### The share of C replaced by Ge at which C (diamond) attains a given mean nearest-neighbour distance

Calculations with GFN1-xTB in tblite 0.8.0 serve to find the share of C replaced by Ge at which the mean nearest-neighbour distance of C (diamond) equals 1.6464 Å within 0.0400 Å. Calculations are available only at 0, 12.5, 62.5, 87.5 and 100 %.

The initial run at 0 % yields 1.5348 Å.

The value from the first run, made at an extreme setting, lies below the target. With the search thus confined to one side, 12.5 % follows and gives 1.6467 Å. This is close enough to the target, and two runs suffice.